We want to know the thickness of a film with (001) faces at which SiC (rock salt) has a density of states near the Fermi level of 0.210 states/eV per atom, to within 0.010 states/eV per atom. The runs below were done with LDA in GPAW 26.7.0. Keep in mind that runs exist for 4.1, 8.1, 12.2 and 16.2 Å only.

A first calculation at 4.1 Å yields 0.500 states/eV per atom. With the first run at the edge of the range and its value too high, there is just one direction left. We continue with 12.2 Å and obtain 0.228 states/eV per atom. The step helped but did not reach the target, so we continue in the same direction to 16.2 Å. The result is 0.204 states/eV per atom. That is close enough to the target of 0.210 states/eV per atom, and the search ends after three runs.